Selecting one of the crystals of space group I-4m2 that contain phosphorus by its lattice parameter a

Target: a lattice parameter a of 4.0443 Å, within 0.0100 Å, among 9 crystals of space group I-4m2 that contain phosphorus. Method: PET-OMat-S+D3(BJ) in UPET 0.3.1, one candidate per run.

The mean atomic mass of each candidate is already known and is listed below.

| candidate | mean atomic mass (u) |
|---|---|
| Al2InAsP2 | 51 |
| Al2GaP2N | 33 |
| GaIn2As2P | 80 |
| AlIn2As2P | 73 |
| Al3SbP2 | 44 |
| Al2InP3 | 44 |
| Al2Ga3P5 | 42 |
| GaIn2P3 | 65 |
| K5SrCaP3 | 42 |

Earlier results for crystals of space group I-4m2 that contain phosphorus show that those with a higher mean atomic mass mostly have a larger lattice parameter a. This guides the choice of the next candidate.

1. Starting with AlIn2As2P, the calculated lattice parameter a is 4.1615 Å.
2. The value is too high, so the search turns to a lower mean atomic mass: Al2InAsP2, at 51 u, gives 4.0042 Å.
3. The value is too low. We move to a higher mean atomic mass and take GaIn2P3 (65 u), which gives 4.0511 Å.

With this the search is complete. This crystal meets the target of 4.0443 Å within the tolerance.